Matching a target maximum gap near the Fermi level within point defects in crystals that contain bismuth

Our aim is a crystal with a maximum gap near the Fermi level of 1.1 eV, within 0.1 eV, among 13 point defects in crystals that contain bismuth. We calculate candidates one after the other with PBEsol in the unnamed code.

The following table collects the distance to the site's neighbours of the candidates from earlier calculations.

| candidate | crystal structure | defect | mean distance to neighbours (Å) |
|---|---|---|---|
| SrAgBiSe3 | P2_1/m | Hf-doped, cell of 24 atoms | 2.717 |
| Zn2BiSbO6 | R-3 | Se-doped, cell of 30 atoms | 2.579 |
| AlBiO3 | R3c | Ge-doped, cell of 40 atoms | 1.906 |
| TaBiO4 | P-1 | Sb-doped, cell of 24 atoms | 2.427 |
| Li3Bi | Fm-3m | S-doped, cell of 32 atoms | 2.697 |
| Bi2SiO5 | Cmc2_1 | Se-doped, cell of 32 atoms | 2.197 |
| TiBi2O5 | Cmc2_1 | S-doped, cell of 32 atoms | 2.226 |
| InBiC3N6 | R3c | Sn-doped, cell of 44 atoms | 2.321 |
| LaBi2IO4 | P4/mmm | Pb-doped, cell of 32 atoms | 2.358 |
| Ti4Bi2O11 | C2/m | Cd-doped, cell of 51 atoms | 2.328 |
| BiVO4 | I4_1/a | 6.25% Cl | 2.333 |
| SrBi2O6 | P-31m | S-doped, cell of 27 atoms | 2.527 |
| NaTi2BiO6 | R3 | 12.5% Nb | 1.985 |

The choice follows a trend from earlier results for point defects in crystals that contain bismuth: where the distance to the site's neighbours is larger, the maximum gap near the Fermi level is mostly smaller.

The first candidate is Sb-doped TaBiO4, and its maximum gap near the Fermi level comes out at 2.8 eV.

The last value lies above the target, so the next candidate needs a larger distance to the site's neighbours. We choose Hf-doped SrAgBiSe3 (2.717 Å), which gives 1.1 eV.

With this result the crystal matches 1.1 eV, and the search stops after two runs.